### Targeting a prescribed density of Mo2Te3Se (P3m1) via the strain along [11-20] under uniaxial stress

At which strain along [11-20] under uniaxial stress does Mo2Te3Se (P3m1) attain a density of 7.92 g/cm³ (tolerance 0.01 g/cm³)? This is addressed with PBE+D3(BJ) calculations performed in the unnamed plane-wave code. Calculations are available only at the following settings: -1, 0, +1 and +2 %.

The first setting, +2 %, yields 7.78 g/cm³. The result so far is too low. Given that stretching a crystal usually lowers its density, +1 % is chosen next and yields 7.82 g/cm³. A linear fit to the two most recent results places the target near -1.5 %. At -1 %, the nearest setting available, the result is 7.92 g/cm³. This agrees with the target within the tolerance. The search ends after three runs.